Calculations with MACE-MPA-0 in MACE determine at which pressure the volume per atom of HfTiPb2O6 (P4/mmm) reaches 13.130 Å³ within 0.060 Å³. Calculations are available only at 0, 5, 10, 15 and 20 GPa.

We start at 0 GPa, which gives 13.515 Å³.
Because pressure lowers the volume per atom, a value that is too high calls for 10 GPa. This gives 12.823 Å³.
A linear estimate from the last two runs puts the target at about 5.6 GPa. The nearest setting available is 5 GPa, which gives 13.146 Å³.
The target of 13.130 Å³ is thus met within tolerance, after three runs.